The task is to find, among 11 crystals of two elements, one with a density of 5.642 g/cm³, within 0.300 g/cm³. Candidates are calculated one by one with WC in SIESTA.

The following table gives the mean atomic mass, known in advance, for all candidates:

```
candidate,mean atomic mass (u)
TiO2 (fluorite),26.62
TiNi (CsCl type),53.28
FePd3 (Pmmm),93.78
FeAu3 (Cu3Au type),161.69
CoCu (C2),61.24
ScAg (CsCl type),76.41
CsI (rock salt),129.91
In3Au (Fm-3m),135.36
Mg2Si (antifluorite),25.56
HgTe (rock salt),164.09
Ti2Ru (antifluorite),65.60
```

Earlier results for crystals of two elements show that a higher mean atomic mass mostly goes with a higher density. This guides the choice among these candidates. For the first candidate, FeAu3, the density is 16.577 g/cm³. This is too high. The next candidate should have a lower mean atomic mass. TiO2, at 26.62 u, gives 4.822 g/cm³. The value falls short. A higher mean atomic mass should help, so CoCu (61.24 u) is next. It gives 9.326 g/cm³. Above target. We move to a lower mean atomic mass and calculate TiNi, at 53.28 u. This gives 6.800 g/cm³. The range from 26.62 u to 53.28 u is where the wanted mean atomic mass should lie. That range follows from the results so far and the rule that guided the search. It contains no untried candidate. The closest result was 4.822 g/cm³, for TiO2. The search ends here without a match.